This entry searches 13 crystals of space group C2/m that contain nitrogen for one with a minimum direct gap of 1.85 eV, allowing 0.05 eV. I calculate candidates in turn with PBEsol, using VASP. Earlier calculations provide the mean nearest-neighbour distance for all candidates, listed here.

```
candidate  mean nearest-neighbour distance (Å)
YScInN3                                  2.269
Y6ScGaN8                                 2.336
Y6ScInN8                                 2.367
YSc3In2N6                                2.264
TiMoN2O2                                 1.846
Ca2HgC3N6                                1.535
YScAl2N4                                 2.109
ScGaIn4N6                                2.241
ScAl5N6                                  2.006
Bi4NClO4                                 2.297
TaGaN2O                                  1.933
Sc2GaBiN4                                2.195
Y3Al4N7                                  2.068
```

Among crystals of space group C2/m that contain nitrogen, the mean nearest-neighbour distance and the minimum direct gap have mostly moved in opposite directions in earlier results: where the mean nearest-neighbour distance is larger, the minimum direct gap is usually smaller. The search uses this as a guide. Y3Al4N7 is calculated first and gives 1.76 eV. Since the value is too low, a smaller mean nearest-neighbour distance is needed. TaGaN2O has 1.933 Å and gives 1.21 eV. The result for TaGaN2O moved away from the target, against the rule of thumb, so mean nearest-neighbour distance is not all that matters. The search continues. Since the value is too low, a smaller mean nearest-neighbour distance is needed. TiMoN2O2 has 1.846 Å and gives 1.58 eV. The value falls short, so I move to Ca2HgC3N6, where the mean nearest-neighbour distance is smaller (1.535 Å). It gives 1.86 eV. So this is the crystal that fits the target of 1.85 eV. The search ends after four runs.